Which biaxial strain in the (0001) plane gives In2TeC (R3m) the density we want

Goal: find the biaxial strain in the (0001) plane at which the density of In2TeC (R3m) is 6.03 g/cm³, give or take 0.02 g/cm³. The calculations are done with PBE in VASP. The available settings are -2, -1, 0, +1 and +2 %, and no others can be run.

Our first run is at 0 %, with a result of 5.97 g/cm³. Running -2 % next gives 6.15 g/cm³. The choice of side comes from the fact that stretching a crystal usually lowers its density, and the value before it was too low. A linear estimate from the last two runs gives about -0.7 %. The nearest setting we can use is -1 %, and it gives 6.06 g/cm³. Between the neighbouring settings -1 % and 0 %, the result passes 6.03 g/cm³, but neither run is close enough to count. The best we have is -1 %, with 6.06 g/cm³. If the result changed linearly between the two, the target would be reached at about -0.7 %.